Which biaxial strain in the (001) plane gives GeSnSeS3 (Ima2) a density of 4.219 g/cm³? A deviation of up to 0.010 g/cm³ is accepted. The density is calculated with PBE in CP2K 2026.2. The choice of setting is limited to -1.5, 0, +1.5 and +3 %.

At 0 %, the result is 4.312 g/cm³. The value so far is too high. Since stretching a crystal usually lowers its density, the next setting is +3 %. It gives 4.119 g/cm³. Assuming a straight line through the last two runs, the target falls at about +1.4 %. The nearest setting, +1.5 %, gives 4.213 g/cm³. The target is 4.219 g/cm³, and this result lies within the tolerance. We stop here.

The following table gathers the runs above in the order made.

| strain (%) | density (g/cm³) |
|---|---|
| 0 | 4.312 |
| 3 | 4.119 |
| 1.5 | 4.213 |